Using PET-OMAD-S in UPET, we search 13 crystals that contain boron for one with an elastic constant C44 of 154.82 GPa, allowing a deviation of 7.00 GPa. Candidates are calculated one at a time. The table below collects the formation energy of the candidates, taken from earlier calculations.

```
candidate  structure  formation energy (eV/atom)
Hf2BC           R-3m                     -0.6984
Ga2BP3         I-4m2                     -0.2381
InBAsN           R3m                     -0.1346
B2AsN          P-4m2                      0.0029
In2BSb2P       I-4m2                      0.1826
Hf3TiB8       P6/mmm                     -1.0522
InBPN            R3m                     -0.2240
V2B        CdI2 type                     -0.2132
GaB12C2         R-3m                     -0.0103
MgTi3B8       P6/mmm                     -0.8632
InBAs2           R3m                      0.2547
MgSc3B8       P6/mmm                     -0.6966
InBSbP           R3m                      0.1086
```

Earlier results for crystals that contain boron show that those with a higher formation energy mostly have a lower elastic constant C44. We use this to guide the choice of the next candidate.

First, we calculate MgSc3B8. The result is 142.58 GPa. The value falls short of the target, so we go to a lower formation energy. For Hf2BC (formation energy -0.6984 eV/atom), the result is 158.29 GPa. With a result this close to 154.82 GPa, this crystal is the answer, found after two runs.